Which of 10 crystals of space group P-3m1 has an elastic constant C13 of 41.8 GPa, within 5.0 GPa? To answer this, the elastic constant C13 is calculated for one candidate at a time with PET-OMat-S in UPET. Previous calculations give the volume per atom for each of the candidates. These values are set out in the table that follows.

| candidate | volume per atom (Å³) |
|---|---|
| Hf2CrN3 | 10.620 |
| CoRu4 | 13.300 |
| Ba2MgS3 | 27.805 |
| YIn2N3 | 13.590 |
| CrPtTe2 | 21.898 |
| AgAuSn2 | 24.124 |
| InBi2N3 | 15.664 |
| BaSrPt2P2 | 23.502 |
| TiTa2CN2 | 10.583 |
| NbMnP2 | 14.725 |

Among crystals of space group P-3m1, a larger volume per atom has mostly gone with a lower elastic constant C13 in earlier results, and the choice of candidates is guided by this.

1. First, CrPtTe2 is calculated, giving an elastic constant C13 of 54.7 GPa.
2. Since the result exceeds the target, BaSrPt2P2 is chosen next for its larger volume per atom of 23.502 Å³. Its value is 45.4 GPa.

This crystal matches the target within the tolerance and is the one sought.